The aim here is to find the share of Nb replaced by Zr at which TaNbN (P31m) has a formation energy of -1.05 eV/atom, within 0.01 eV/atom. The formation energy was calculated with r2SCAN in GPAW 26.7.0. Only the settings 0, 33.3, 66.7 and 100 % are accessible in these calculations.

At 100 %, the first calculation yields -1.21 eV/atom. Because the first run was made at an extreme setting and its value came out too low, the search can move in one direction only. With 66.7 %, the result is -1.17 eV/atom.

The value approached the target without reaching it, so the next run is further along, at 0 %. This yields -1.05 eV/atom. With this, the target of -1.05 eV/atom is met within the tolerance, and the search is finished after three runs.